Which of these 14 crystals of space group R3 reaches an effective hole mass of 1.0 mₑ, to within 0.1 mₑ? To find out, we run PBEsol calculations in GPAW, one crystal after another. Each candidate's band gap is known from previous calculations and is listed below.

```
candidate      band gap (eV)
MgZnGeSnO6               2.3
Al2Te3                   0.7
MgZn5S6                  2.3
MgZn5Te6                 1.3
HfAl2SnO6                2.6
MgZn5O6                  1.1
MgZn5Se6                 1.4
Sr2CaGa3Sn3H3            0.4
Na2TaNbS6                1.3
NiSnBi2O6                0.8
CaZn5O6                  1.1
Si6Ge7Sn                 0.5
Li7VO6                   1.7
Zr3HfZn4O12              3.6
```

The search draws on a trend seen in earlier results for crystals of space group R3: a larger band gap mostly comes with a larger effective hole mass.

First up is Na2TaNbS6. The calculation gives an effective hole mass of 0.8 mₑ. The result is below the target. Next is MgZn5Se6, whose band gap is larger at 1.4 eV, and it comes out at 0.3 mₑ. The rule of thumb did not hold for MgZn5Se6, whose result moved away from the target. So band gap alone does not decide it. Since we fell short, the next choice is MgZnGeSnO6, with a larger band gap of 2.3 eV. Its result is 2.4 mₑ. From the last two results, a linear estimate gives a band gap of about 1.7 eV. Li7VO6, at 1.7 eV, is the closest remaining candidate, and the calculation gives 1.0 mₑ. This is the crystal we were looking for, and the search ends here.